We seek the biaxial strain in the (001) plane at which Pd3PtGe4 (Pm) attains a volume per atom of 16.56 Å³ to within 0.02 Å³, determining it through MACE-MPA-0 calculations in MACE. In practice this question can only be addressed at -3, -2, -1 and 0 %, since these are the only settings at which runs are possible.

At -3 %, the initial calculation yields 16.17 Å³. The result so far was too low, and since stretching a crystal usually gives it more volume, the next run used -2 %, which gave 16.30 Å³. On a linear estimate the target lies at about 0.0 %, and at 0 %, the nearest setting available, one obtains 16.57 Å³. The result is therefore close enough to the target, and the search concluded after three runs.